At which strain along [010] under uniaxial stress does the volume per atom of FeCoNiPt (Pmmm) reach 11.94 Å³, within 0.01 Å³? We answer this with PBEsol calculations in VASP. Keep in mind that runs exist for -2, -1, 0, +1 and +2 % only.

The calculation at 0 % comes out at 11.91 Å³. At this point the result is too low, and stretching a crystal usually gives it more volume. The search therefore continues with +2 %, which yields 11.97 Å³.

A linear estimate based on the last two runs points to about +1.0 %. We take the nearest available setting, +1 %, which gives 11.94 Å³. That meets the target of 11.94 Å³ within the tolerance, and the search ends.